The aim is to find the strain along [11-20] under uniaxial stress at which the volume per atom of Ge3Sn (R3m) reaches 26.14 Å³, within 0.01 Å³. Calculations with GFN1-xTB in tblite are used to answer this. Only the settings -1.5, -1, -0.5 and 0 % were available for the runs.

We start at 0 %, where the calculation yields 26.19 Å³.

At this point the result is too high. It is known that stretching a crystal usually gives it more volume. This points the search toward −1 %, where the value is 26.09 Å³.

A linear estimate from the last two results places the target near −0.50 %, so the next run is at −0.5 %, the closest available setting. It yields 26.14 Å³.

The result lies within the tolerance, and the search is complete after three runs.